For SnS2 (P6_3mc) we set out to find the number of layers at which its band gap reaches 1.253 eV, within 0.020 eV, by calculation with RPBE+D3 in PySCF. The structures used here were relaxed beforehand with PBE+D3(BJ). Our runs are restricted to 1, 2, 3 and 4 layers, which means any answer must come from among these points.

A first run at 2 layers yielded 1.493 eV. That was higher than wanted, but one run could not show which way to go, so we probed at 1 layer as well and found 1.617 eV.

The value moved away from the target, so we went back past the earlier setting to 3 layers and obtained 1.335 eV. The value moved toward the target but did not reach it, so we pushed on to 4 layers and obtained 1.249 eV. This lies within the tolerance, so the search ended here after four runs.